Which of 11 crystals of space group Fmm2 has a refractive index of 1.97, to within 0.05? We calculate the refractive index with PBEsol in VASP, one candidate at a time. Earlier calculations give the following values of band gap for the candidates.

| candidate | band gap (eV) |
|---|---|
| MgZnO2 | 1.722 |
| Cs2TeI3Cl3 | 1.584 |
| Al2In2AsP3 | 1.276 |
| Na4Mg2SeS3 | 2.557 |
| Cs2PtCl3F3 | 1.976 |
| HfSi3O8 | 4.923 |
| CsRbPt3S4 | 1.455 |
| Zn2AlAgSe2S2 | 1.409 |
| Cs2SnBr3Cl3 | 1.637 |
| Si3SnO8 | 3.470 |
| Na4Mg2Se3S | 2.299 |

Among crystals of space group Fmm2, a larger band gap has mostly gone together with a lower refractive index in earlier results, and this guides our choice.

We begin with Cs2PtCl3F3, for which the calculation gives 1.68. We fall short of the target, so the next candidate is Zn2AlAgSe2S2, with a smaller band gap of 1.409 eV. Its result is 2.61. Joining the last two results by a straight line, we expect the target at a band gap near 1.799 eV. The closest remaining candidate is MgZnO2 (1.722 eV), which gives 1.95. This crystal meets the requirement, which completes the search.